This search looked among 11 crystals that contain potassium for one with a mean nearest-neighbour distance of 2.233 Å, within 0.030 Å. Candidates were calculated one after another using MACE-MPA-0 in MACE. The table below gives the known mean atomic mass of each candidate.

| candidate | structure | mean atomic mass (u) |
|---|---|---|
| RbKSb2O6 | P4/mmm | 46.41 |
| KNi2Hg9 | P6/mmm | 163.48 |
| K2La2Sb2O | Imm2 | 87.93 |
| K2CoF4 | I4/mmm | 30.45 |
| K2CuSbCl6 | Fm-3m | 47.62 |
| KTi2BiO6 | I-42m | 43.98 |
| KYNb2O6 | P4/mmm | 40.98 |
| KNaLi6Pb2O8 | P1 | 35.90 |
| KNbO3 | C2/m | 36.00 |
| KYTi2O6 | P4/mmm | 31.97 |
| KLaSnBiO6 | F-43m | 60.17 |

Among crystals that contain potassium, a higher mean atomic mass mostly went with a larger mean nearest-neighbour distance in earlier results, and the search made use of this.

The first candidate was K2CuSbCl6, with a mean nearest-neighbour distance of 2.766 Å. The value exceeded the target, so the search moved to a lower mean atomic mass, taking K2CoF4 (30.45 u). It gave 2.242 Å. This crystal met the target of 2.233 Å and was therefore the one sought.